# Matching a target minimum direct gap within crystals that contain nitrogen

13 crystals that contain nitrogen are candidates. Target minimum direct gap: 1.299 eV, within 0.100 eV. Each is calculated in turn with PBE in ABINIT 10.8.3. The input structures are PBEsol relaxed structures.

Mean atomic mass is known for all candidates and listed here:

```
candidate  structure  mean atomic mass (u)
YGaN2          P-3m1                  46.7
ScAlN2          R-3m                  25.0
ZrGe2N4          R3m                  41.8
Sc3InN4         Cmmm                  38.2
AlGa2BN4        P3m1                  29.2
GaAl3N4           Pm                  25.8
Ti3Si3N8          Pm                  24.3
Si2N2O        Cmc2_1                  20.0
ZnSiN2           R3m                  30.4
Hf3N4          I-43d                  84.5
Sc3GaN4           Pm                  32.6
GaInN2           R3m                  53.1
ScInN2        P4/mmm                  46.9
```

For crystals that contain nitrogen, earlier results link a higher mean atomic mass mostly to a smaller minimum direct gap, which guides the next choice.

1. Run 1 is ScAlN2, with minimum direct gap at 2.580 eV.
2. To bring the result down, Sc3InN4 was tried, having a higher mean atomic mass of 38.2 u. It gives 0.784 eV.
3. Linear estimate from the last two results: mean atomic mass about 34.4 u. Closest remaining is Sc3GaN4, at 32.6 u, giving 1.475 eV.

For the wanted crystal, the search rule and the results so far give a mean atomic mass between 32.6 u and 38.2 u. All untried candidates lie outside this range, so the search ends without a match. Sc3GaN4 came closest, at 1.475 eV.